### Tuning the Young's modulus of ScAl2GaN4 (P4mm) by strain along [001] under uniaxial stress

This section records a search for the strain along [001] under uniaxial stress at which the Young's modulus of ScAl2GaN4 (P4mm) equals 392.3 GPa to within 1.0 GPa. All runs used PBEsol in Quantum ESPRESSO. My runs can be set up at -1, 0, +1 and +2 % and nowhere else.

The first run, at 0 %, gives 412.3 GPa. Since the result is too high and one run cannot show the direction, I ran a second calculation at −1 %. The result is 418.9 GPa. Wrong direction. On the other side, at +1 %, the result is 404.1 GPa. Drawing a straight line through the last two points puts the target at about +2.6 %. At +2 %, the closest available setting, the result is 392.7 GPa. The result meets the target of 392.3 GPa within the tolerance, so the search ends after four runs.

The table below lists all runs described above, in the order in which I made them.

```json
[
  {"strain (%)": 0, "Young's modulus (GPa)": 412.3},
  {"strain (%)": -1, "Young's modulus (GPa)": 418.9},
  {"strain (%)": 1, "Young's modulus (GPa)": 404.1},
  {"strain (%)": 2, "Young's modulus (GPa)": 392.7}
]
```